The transverse speed of sound of 10 crystals that contain ruthenium is calculated one by one with WC (SIESTA) until one reaches 3.13 km/s within 0.04 km/s.

Candidates with their mean nearest-neighbour distance, as calculated before:

| candidate | mean nearest-neighbour distance (Å) |
|---|---|
| FeRuSe4 (P2/m) | 2.3815 |
| Pd3Ru (Cu3Au type) | 2.7243 |
| RuWO4 (Cmmm) | 1.9613 |
| HfRu (CsCl type) | 2.7830 |
| ZrRuTe (half-Heusler) | 2.7250 |
| HfRuTe (half-Heusler) | 2.7118 |
| Ni3Ru (Cu3Au type) | 2.5111 |
| ScRu (CsCl type) | 2.7498 |
| FeRuS4 (P2/m) | 2.2434 |
| Pt3Ru (Cu3Au type) | 2.7485 |

Earlier results for crystals that contain ruthenium show that a larger mean nearest-neighbour distance mostly goes with a lower transverse speed of sound. This guides the choice of candidates here.

Start with HfRu: 2.75 km/s. This is too low, so the next candidate has a smaller mean nearest-neighbour distance: HfRuTe, with 2.7118 Å. It gives 2.35 km/s. Away from the target with HfRuTe, contrary to what mean nearest-neighbour distance suggested. Continuing the search. To bring the result up, FeRuSe4 is calculated next, with a smaller mean nearest-neighbour distance of 2.3815 Å. It gives 3.46 km/s. Estimate by straight line: mean nearest-neighbour distance ≈ 2.4797 Å. Next Ni3Ru (2.5111 Å): 3.16 km/s. This is the crystal sought. Search closed.